This search looks for the biaxial strain in the (001) plane that gives Nb (bcc) a Fermi velocity of 5.500 ×10⁵ m/s. The tolerance is 0.010 ×10⁵ m/s. Each run uses WC in FLEUR. Before these calculations, the structures had been relaxed with PBEsol. Only -1, 0, +1 and +2 % can be used. Other settings are not available for runs.

At −1 %, the first calculation gives 5.727 ×10⁵ m/s. The first run used the setting at one end of the range. Its value was too high. Only settings on one side remain. The next run uses +1 %. It gives 5.611 ×10⁵ m/s. Right direction, too small a step. The search continues at +2 %. It gives 5.497 ×10⁵ m/s. This is within the tolerance. The search ends.